For CdSe (zinc blende), I'm looking for the thickness of a film with (110) faces that gives an electron affinity of 4.415 eV ± 0.030 eV, using PBE+D4 in VASP. For this check, the available settings are 4.3, 6.5, 8.6 and 10.8 Å, so the answer has to come from one of those.

The first calculation, at 8.6 Å, gives 4.339 eV. The value is below the target, but one run says nothing about the slope. A second run at 10.8 Å gives 4.421 eV. Good enough. The search ends here, after two runs in total.